Which pressure brings the maximum zone-centre phonon frequency without LO shift of K3AuO (Pm-3m) to 304 cm⁻¹, within 5 cm⁻¹? PBEsol calculations in VASP give the answer. The only available settings are 0, 1.5, 3 and 4.5 GPa.

First run at 1.5 GPa: 276 cm⁻¹. Too low. One run gives no direction, so the second is at 3 GPa, giving 306 cm⁻¹. This meets the target of 304 cm⁻¹ within tolerance, and no further runs are needed.